Which of 8 crystals of four elements has a band gap of 2.01 eV within 0.08 eV? The band gap is calculated with LDA (VWN) in FLEUR, one candidate at a time. Structural relaxation was carried out beforehand with PBEsol.

The mean atomic mass of each candidate is already known:

```
candidate  structure  mean atomic mass (u)
YAlInN3         P2_1                    45
NaLaZr2O6         Cm                    44
ZrHf2NbN4       Cmmm                    75
BaSr5H3N3       P31m                    52
Sr6Si2SO        C2/m                    63
MgPbSeS          R3m                    86
Zr2HfNbO8      P-4m2                    48
InAgAuPd3       P3m1                   123
```

Since earlier results for crystals of four elements show that a higher mean atomic mass mostly goes with a smaller band gap, the choice follows this trend.

We start with Zr2HfNbO8, whose band gap comes out as 0.00 eV. Too low. The next candidate has a lower mean atomic mass: NaLaZr2O6, at 44 u, gives 3.37 eV. Being too high, the result calls for a higher mean atomic mass. YAlInN3, with 45 u, gives 2.03 eV. The search therefore ends here, with this crystal as the one sought.